The goal is an effective electron mass of 1.03 mₑ, within 0.07 mₑ. The candidates are 10 crystals of three elements. We compute them one by one using PBE in FLEUR. Earlier calculations already give the band gap for each candidate. The table shows them.

| candidate | structure | band gap (eV) |
|---|---|---|
| Sc4GaN5 | R-3m | 0.403 |
| BaSrH4 | P4/mmm | 0.838 |
| ZnSnO3 | R32 | 1.016 |
| Zn2SiO4 | I4/mmm | 1.441 |
| RbNa3F4 | Pm-3m | 4.707 |
| ZnGeN2 | R-3m | 0.694 |
| TiSiO4 | I4_1md | 1.575 |
| LaIO | P4/nmm | 3.350 |
| CaRh2O4 | spinel | 1.198 |
| LuScO3 | R32 | 4.306 |

Among crystals of three elements, earlier results link the two properties. A larger band gap mostly comes with a larger effective electron mass. That guides the next choice. First up is BaSrH4, which gives 0.52 mₑ. Too low. We move to TiSiO4, whose band gap is larger at 1.575 eV. That gives 2.01 mₑ. The last two results define a straight line. That line reaches the target near a band gap of 1.090 eV. So we take ZnSnO3, at 1.016 eV, and get 0.17 mₑ. Draw a straight line through the last two results. It puts the target at a band gap of about 1.277 eV. Of the crystals left, CaRh2O4 comes nearest, at 1.198 eV. It gives 1.01 mₑ. That result falls inside the tolerance. The search ends here with this crystal, after four runs.